Among 10 copper-doped crystals, a crystal with a maximum gap near the Fermi level within 0.060 eV of 0.839 eV is sought. Each candidate is calculated in turn with PBEsol, using the unnamed code.

The table below lists the distance to the site's neighbours of each candidate from earlier calculations.

| candidate | crystal structure | defect | mean distance to neighbours (Å) |
|---|---|---|---|
| MgGeAs2 | I-42d | Cu-doped, cell of 40 atoms | 2.33 |
| Hf3N4 | I-43d | Cu-doped, cell of 28 atoms | 2.35 |
| Zn5HgTe5Se | P3m1 | Cu-doped, cell of 36 atoms | 2.51 |
| NaZnAs | P4/nmm | Cu-doped, cell of 24 atoms | 2.54 |
| MgWO4 | P2/c | Cu-doped, cell of 24 atoms | 2.08 |
| CdHgS2 | Pna2_1 | Cu-doped, cell of 32 atoms | 2.28 |
| Mg2AlAgS4 | I-42m | Cu-doped, cell of 40 atoms | 2.29 |
| ZnMoO4 | P2/c | Cu-doped, cell of 24 atoms | 2.07 |
| Pb7Te2S5 | C2/m | Cu-doped, cell of 28 atoms | 2.77 |
| Zr2HfSnS2O6 | Fmm2 | Cu-doped, cell of 24 atoms | 2.14 |

For copper-doped crystals, earlier results indicate that the maximum gap near the Fermi level is mostly smaller where the distance to the site's neighbours is larger. The choice of candidates follows this.

The first candidate is Cu-doped CdHgS2, with a maximum gap near the Fermi level of 0.250 eV. This is too low, so a crystal with a smaller distance to the site's neighbours is next: Cu-doped MgWO4, with a distance to the site's neighbours of 2.08 Å. It gives 1.893 eV. A linear estimate from the last two results places the target near a distance to the site's neighbours of 2.21 Å. The closest remaining candidate is Cu-doped Zr2HfSnS2O6, at 2.14 Å, with 0.812 eV. This crystal meets the target of 0.839 eV within the tolerance, and the search stops.